A target band gap among crystals of space group P-1

Which of 11 crystals of space group P-1 has a band gap of 2.089 eV, within 0.200 eV? The band gap is calculated with LDA in CP2K 2026.2, one candidate at a time. Earlier calculations give the volume per atom of each candidate, as listed below.

| candidate | volume per atom (Å³) |
|---|---|
| MnSb2F12 | 12.671 |
| NiSb2F12 | 11.925 |
| Na2ZnSnO4 | 10.945 |
| CoCuP4 | 13.934 |
| Si5Pb | 21.825 |
| As3H5O10 | 9.592 |
| P3H5O10 | 8.728 |
| YScIn2N4 | 12.411 |
| Zn2AsO5 | 11.831 |
| AsP2H5O10 | 9.194 |
| Cd3Br4Cl2 | 26.299 |

Among crystals of space group P-1, a larger volume per atom mostly goes with a smaller band gap, according to earlier results. The choice of candidate follows this. The first calculation, for Zn2AsO5, gives 0.000 eV. Since the value is too low, P3H5O10 follows, with its smaller volume per atom of 8.728 Å³. The result is 5.749 eV. The last two results, joined by a straight line, suggest a volume per atom of about 10.703 Å³. Among the remaining crystals, Na2ZnSnO4 at 10.945 Å³ is closest. It gives 2.044 eV. This crystal is the one that was looked for, so the search ends here.